# Minimum direct gap across crystals that contain aluminium: search for a target value

This search looks through 10 crystals that contain aluminium for a minimum direct gap of 1.67 eV, within 0.20 eV. I ran AM05 calculations in SIESTA for one candidate after another. Structural relaxation was done separately, with PBE, before these runs. The candidates and their known mean atomic mass are as follows.

```
candidate   structure  mean atomic mass (u)
AlGaBN3          P3m1                  24.9
Sc3Al2BN6        P3m1                  23.6
AlPbH2O2F3        P-1                  36.1
Al2GaAs2P        Imm2                  50.8
Al4GeO8          C2/m                  23.7
LaAl2BiO6         R32                  49.8
AlGa4As5           Cm                  68.0
LuYAl2O6          R32                  41.4
LuYAl2O6        P-3m1                  41.4
AlGaInN3         P3m1                  42.3
```

I guide the choice by a trend seen in earlier results for crystals that contain aluminium: those with a higher mean atomic mass mostly have a smaller minimum direct gap.

My first calculation was for AlGa4As5. It gave 0.48 eV. The result is below the target. Next came Al2GaAs2P, with a lower mean atomic mass of 50.8 u, which gave 1.62 eV. This crystal is the one I was looking for.